# Target band gap within crystals that contain molybdenum

Candidates are calculated one after another until one has a band gap of 1.29 eV, within 0.06 eV. The pool holds 12 crystals that contain molybdenum. The method is optB88-vdW in VASP. These calculations start from structures relaxed with rVV10. The mean atomic mass of each candidate is already known. The table lists it.

| candidate | structure | mean atomic mass (u) |
|---|---|---|
| WMoTe4 | P-3m1 | 131.70 |
| WMoTe4 | Pmmn | 131.70 |
| WMoS4 | P-3m1 | 68.01 |
| WMoO6 | P2_1/m | 46.97 |
| MoSn4S10 | P-3m1 | 59.43 |
| MoO3 | P2_1/m | 35.99 |
| W3MoSe2S6 | P3m1 | 83.15 |
| WMoSe4 | P-3m1 | 99.28 |
| MoO3 | P2_1/c | 35.99 |
| WMo3Te6Se2 | P3m1 | 116.27 |
| WMo3S8 | P-6m2 | 60.68 |
| WMoO6 | Pm | 46.97 |

This search draws on earlier results for crystals that contain molybdenum. In those, the band gap was mostly smaller when the mean atomic mass was higher. The next candidate is chosen accordingly.

First, W3MoSe2S6 is calculated. It gives 0.39 eV. This is below the target. The next candidate should have a lower mean atomic mass. The choice is MoO3 (P2_1/m) (35.99 u), which gives 1.86 eV. The last two results, joined by a straight line, suggest a mean atomic mass of about 54.28 u. Among those left, MoSn4S10 (59.43 u) is closest, and it gives 0.00 eV. The value is too low. The search moves to a lower mean atomic mass. For WMoO6 (P2_1/m), with 46.97 u, the result is 1.30 eV. This result meets the target of 1.29 eV. The search ends with this crystal.